### Picking one of the films that contain zinc by its surface energy

The target was a surface energy of 3.053 J/m², within 0.040 J/m², and the candidates were 11 films that contain zinc. I calculated them one at a time with PBEsol+D3(BJ) in SIESTA. I started from the mean nearest-neighbour distance values that earlier calculations had produced for the candidates:

```
candidate        crystal structure    film  mean nearest-neighbour distance (Å)
ZnCdSe2(11-20)                 R3m   6.2 Å                                 2.47
ZnSe(110)              zinc blende  10.0 Å                                 2.42
Mg4ZnO5(001)                  Immm  14.8 Å                                 2.06
ZnO(001)                 rock salt  12.8 Å                                 2.11
Zn2AsBr(11-20)                 R3m   4.1 Å                                 2.38
CdZnS2(11-20)                 P3m1   7.9 Å                                 2.34
Zn3SeS2(010)                  Imm2  11.6 Å                                 2.31
Zn3Cd2S5(11-20)                R3m   3.9 Å                                 2.31
ZnHgF4(100)                   Cmmm   3.5 Å                                 2.11
ZnCdO2(100)                 Pmn2_1   6.8 Å                                 1.98
MgZnO2(110)                 P4/mmm   8.5 Å                                 2.10
```

I relied on a trend seen in earlier results for films that contain zinc: a larger mean nearest-neighbour distance mostly came with a lower surface energy.

The search began with Zn2AsBr(11-20), for which I got 0.484 J/m².

The result fell short, so the next pick was Mg4ZnO5(001), which has a smaller mean nearest-neighbour distance (2.06 Å). That gave 3.063 J/m².

With this crystal inside the tolerance, the search was complete after two runs.